The question is at which pressure the minimum direct gap of BaSrTi2O6 (Pm) reaches 2.357 eV, within 0.020 eV. We answer it with PBE calculations in GPAW. The available runs are at 0, 2, 4 and 6 GPa only.

Run one, at 0 GPa: 2.604 eV.

The first run used an end of the available range and gave a value above the target. Only settings on one side remain, so 4 GPa is run next. It gives 2.361 eV.

The result matches 2.357 eV within the tolerance, which ends the search after two runs.